Searching among crystals of space group P4mm that contain oxygen for a crystal with a chosen density

This search looks among 12 crystals of space group P4mm that contain oxygen for a density of 5.78 g/cm³ within 0.09 g/cm³. Each candidate is calculated in turn with r2SCAN+D3(BJ) in the unnamed code.

Each candidate comes with a known mean atomic mass, listed here.

```
candidate,mean atomic mass (u)
Zn3Sn5O8,57.36
BaSrTi2O6,41.67
BaTiO3,46.64
CdSnO2,65.78
CuSnO2,53.56
Cd3Sn5O8,66.17
MgSnO2,43.75
ZnCu2SnO4,46.90
CaCuSn2O4,50.63
CdCuSn2O4,59.67
Cu2Bi2SeSO2,86.01
KNbO3,36.00
```

Earlier results for crystals of space group P4mm that contain oxygen show that those with a higher mean atomic mass mostly have a higher density. This guides the choice among the candidates. For the first candidate, ZnCu2SnO4, the density comes out at 5.54 g/cm³. The value lies below the target. A candidate with a higher mean atomic mass is needed. CaCuSn2O4, at 50.63 u, gives 5.81 g/cm³. Here the result is within the tolerance around the target 5.78 g/cm³, so this is the crystal sought.